This page records a search for the pressure that brings the density of MoAsI (Pnma) to 7.643 g/cm³ (tolerance 0.030 g/cm³), using PBE+D3(BJ) in GPAW. Runs are possible at 0, 2, 4 and 6 GPa and at no other settings.

At 4 GPa the result is 7.864 g/cm³.
The result so far is too high. Since pressure raises the density, I moved to 0 GPa, which gives 7.407 g/cm³.
By a straight line through the two latest results the target lies at about 2.1 GPa. At 2 GPa, the closest available, I get 7.658 g/cm³.
That is within the tolerance, so the search ends here.